At which pressure does the mean nearest-neighbour distance of AlPd (CsCl type) come to 2.5993 Å, within a tolerance of 0.0040 Å? To answer this, a series of PBEsol calculations was run in CP2K 2026.2. Calculations are available only at 0, 5, 10 and 20 GPa, so the answer can be given only in terms of these settings.

The first run, at 0 GPa, gives 2.6474 Å. It is established that pressure usually brings the atoms closer together. As the value found up to this point is too high, the search continued at 5 GPa, where the calculation gave 2.6224 Å. A linear estimate based on the last two runs puts the target near 9.6 GPa. Since the closest setting available is 10 GPa, the run is made there, with a result of 2.6005 Å. The search concludes at 10 GPa with a value of 2.6005 Å, meeting the target of 2.5993 Å after three runs.